The question addressed was at which strain along [11-20] under uniaxial stress the maximum zone-centre phonon frequency without LO shift of AlAs (wurtzite) attains 357 cm⁻¹, within 1 cm⁻¹. It was answered by PBEsol calculations performed with the unnamed plane-wave code. The accessible settings are restricted to -3.6, -2.4, -1.2 and 0 %, and no runs are possible at any other value.

The starting point was -2.4 %, for which 363 cm⁻¹ was found. With the value above the target and only one run available, a second point was required. At 0 %, 357 cm⁻¹ was obtained. This lies within the tolerance, and the search is ended.